## Ge4Te3Se (C2/m): the pressure that gives a chosen lattice parameter a

The lattice parameter a of Ge4Te3Se (C2/m) is to be brought to 13.251 Å, within 0.030 Å, by choosing the pressure. The calculations use VASP with r2SCAN. Calculations can be done at 0, 2, 4 and 8 GPa and at no other setting.

The first run, at 0 GPa, gives 13.800 Å. It is known that pressure usually shortens the lattice parameters. With the current value too high, the search continues at 4 GPa, which yields 13.521 Å. A straight line through the two latest results crosses the target near 7.9 GPa. The closest available setting is 8 GPa, and it yields 13.272 Å. With this value the target of 13.251 Å is met, and no further run is needed.